The question is which of 15 crystals that contain aluminium has a formation energy of -0.24 eV/atom, within 0.05 eV/atom. The formation energy is calculated with PBE in Quantum ESPRESSO, one candidate at a time.

Earlier calculations give the volume per atom of each candidate, as listed in the table below.

```
candidate    structure  volume per atom (Å³)
Hf2AlCu           P3m1                  18.7
AlGaInN3          I4mm                  11.2
TiAl4Mo           P2/m                  15.6
YAl2Ga4AsN8      I-4m2                  12.8
TiAlCoCu          Pmmm                  13.1
Al2NiRu         P4/mmm                  12.9
Al4Sb3As         P-43m                  28.4
V3Al3Bi2Sb          C2                  18.2
Y2AlN3           P-3m1                  12.7
AlBP2             P3m1                  16.1
RbAlCuN2         P-4m2                  17.2
AlBiO4          P6_3mc                  26.4
TaAlO4           P-4m2                  10.0
ScAlInN3          Imm2                  11.1
Al2Ni3Sb2           Cm                  16.3
```

Among crystals that contain aluminium, a larger volume per atom has mostly come with a higher formation energy in earlier results, which guides the selection.

First, Y2AlN3 is calculated, giving -1.36 eV/atom. Since the result is too low, Hf2AlCu is taken next, with its larger volume per atom of 18.7 Å³. It gives -0.03 eV/atom. A linear estimate from the last two results places the target near a volume per atom of 17.8 Å³. The closest remaining candidate is V3Al3Bi2Sb (18.2 Å³), which gives 0.13 eV/atom. For V3Al3Bi2Sb, the result departs from the target despite the rule of thumb. The volume per atom is evidently not the only factor, and the search proceeds. Since the result lies above the target, the next candidate should have a smaller volume per atom. The choice is TiAl4Mo (15.6 Å³), giving -0.31 eV/atom. A straight line through the last two results puts the target at a volume per atom of about 16.0 Å³. Of the crystals left, AlBP2 comes nearest, at 16.1 Å³, and gives -0.22 eV/atom. The result meets the target of -0.24 eV/atom within the tolerance, so this is the crystal sought.